Problem: at which pressure does the mean nearest-neighbour distance of Co3Cu5 (P-6m2) reach 2.3007 Å, within 0.0020 Å? Calculations with PBE in the unnamed plane-wave code answer this. The set of settings for which results can be obtained is limited to 0, 4, 8 and 12 GPa.

Starting at 0 GPa gives 2.3199 Å.

The current result is too high. It is known that pressure usually brings the atoms closer together. The search therefore moves to 4 GPa, which yields 2.3018 Å. The tolerance is met, so no further run is needed.